The target is a band gap of 1.73 eV, within 0.20 eV, and the candidates are 13 crystals of three elements. Calculations with G0W0@PBEsol in VASP are run for one candidate after another. Before these calculations, the structures had been relaxed with a different method, r2SCAN.

Each candidate's mean atomic mass is already known. The table below lists these values.

```
candidate,mean atomic mass (u)
Mg4AsCl5 (P-62m),34.94
Pb2SeS (P-3m1),131.36
NbMoN2 (P-6m2),54.22
Si3Ge3N8 (Cc),29.59
Sc3InO6 (Pm),34.57
MgPbS2 (P3m1),73.91
SnCN2 (R-3m),39.68
AlGa2As3 (I-4m2),65.20
Al5InN6 (P4/mmm),27.81
ScAlO3 (R-3c),23.99
Na3LiH4 (Pm-3m),9.99
Al5GaN6 (P4/mmm),24.06
BaSrS3 (I4_1md),64.23
```

Earlier results for crystals of three elements show that those with a higher mean atomic mass mostly have a smaller band gap. The next candidate is chosen with this in mind.

1. For the first candidate, Pb2SeS, the calculation gives 0.76 eV.
2. Because the value is too low, the search turns to AlGa2As3, which has a lower mean atomic mass (65.20 u). The calculation gives 1.68 eV.

The search is complete after two runs, because this crystal matches the target within the tolerance.